## Search among crystals of three elements for a crystal with a given longitudinal speed of sound

Among 8 crystals of three elements, a crystal with a longitudinal speed of sound of 3.047 km/s, within 0.200 km/s, was sought. Candidates were calculated one after another using PBE in the unnamed plane-wave code. Each candidate is listed below with its mean atomic mass, which was known before the search.

```
candidate,mean atomic mass (u)
KGaF4 (I-4m2),30.80
AlCuO2 (P6_3/mmc),30.63
Sc3BN4 (I4/mmm),25.21
MoSiAs (P4/nmm),66.32
ZnNiSe2 (R-3m),70.50
NaTaO3 (R-3),50.39
Zr2GeO6 (C2),39.01
InAu7O4 (C2/m),129.80
```

For crystals of three elements, earlier results indicated that longitudinal speed of sound mostly fell as mean atomic mass rose, with a higher mean atomic mass giving a lower longitudinal speed of sound. Candidates were chosen accordingly. The first calculation, for Zr2GeO6, gave 2.725 km/s. Since the last result fell short of the target, AlCuO2 was tried next, as its mean atomic mass of 30.63 u was lower. It gave 7.434 km/s. The last two results, joined by a straight line, suggested a mean atomic mass of about 38.44 u. The next run was therefore for KGaF4, at 30.80 u, and gave 3.080 km/s. The tolerance was met with this crystal, and the search ended.